Using HSE06@PBE in GPAW 26.7.0, we went through 11 crystals of space group Cmmm one candidate at a time, looking for one with a minimum direct gap of 5.68 eV, within 0.10 eV. The geometries used throughout were relaxed beforehand with r2SCAN, a different method from the one used for the properties. The table below gives the mean atomic mass of each candidate, which is known beforehand.

| candidate | mean atomic mass (u) |
|---|---|
| SnBrCl | 78.0 |
| Sr2Cl2O | 52.4 |
| GeSnO4 | 42.6 |
| ZrSi3O8 | 25.3 |
| HfSn2Pb3O9 | 78.8 |
| CsAsI4 | 119.2 |
| BaSrZr2O6 | 50.3 |
| CsAsBr4 | 87.9 |
| ZrSiGe2O8 | 32.7 |
| LuNbO4 | 55.3 |
| Ca2Cl2O | 33.4 |

We are guided by earlier results for crystals of space group Cmmm, in which a higher mean atomic mass mostly came with a smaller minimum direct gap.

Calculating CsAsI4 first, we find a minimum direct gap of 1.81 eV. Since the value is too low, the next candidate should have a lower mean atomic mass. We chose Ca2Cl2O, with 33.4 u, and found 5.72 eV. That result lies within the tolerance, which makes this crystal the one sought. The search took two runs in total.